Exercise: which of 9 crystals with the Heusler structure has an elastic constant C12 of 82 GPa, within 2 GPa? The elastic constant C12 is calculated with vdW-DF-C09 in SIESTA, one candidate at a time.

From earlier calculations, the candidates have the following values of mean nearest-neighbour distance.

| candidate | mean nearest-neighbour distance (Å) |
|---|---|
| LiMg2Ag | 2.863 |
| Cs2HgTe | 3.747 |
| LiMg2Zn | 2.841 |
| MgScAg2 | 2.883 |
| MgAlAg2 | 2.800 |
| Cs2HgS | 3.536 |
| MgCdAg2 | 2.861 |
| LiMg2Ga | 2.881 |
| Cs2HgSe | 3.603 |

Earlier results for crystals with the Heusler structure show mean nearest-neighbour distance and elastic constant C12 mostly moving in opposite directions: a larger mean nearest-neighbour distance, a lower elastic constant C12. The next candidate is chosen accordingly. First, LiMg2Ga. Its elastic constant C12 comes out as 34 GPa. This is too low, so a crystal with a smaller mean nearest-neighbour distance comes next: MgAlAg2, with a mean nearest-neighbour distance of 2.800 Å. It gives 82 GPa. This is the one looked for. It agrees with 82 GPa within the tolerance.